The share of S replaced by Se that brings the mean nearest-neighbour distance of WS2 (R3m) to 2.54 Å ± 0.01 Å is sought, using rev-vdW-DF2 in Quantum ESPRESSO. The available settings are limited to 0, 16.7, 50, 83.3 and 100 %. No other values can be run.

The search begins at 83.3 %, with a result of 2.49 Å. This is too low, and one run does not show which direction raises it. A second run at 16.7 % gives 2.43 Å. Wrong direction. A run at 100 %, on the other side, gives 2.54 Å. With this result inside the tolerance, the search ends. It took three runs.

For reference, the runs described above are tabulated below in chronological order.

| share replaced (%) | mean nearest-neighbour distance (Å) |
|---|---|
| 83.3 | 2.49 |
| 16.7 | 2.43 |
| 100 | 2.54 |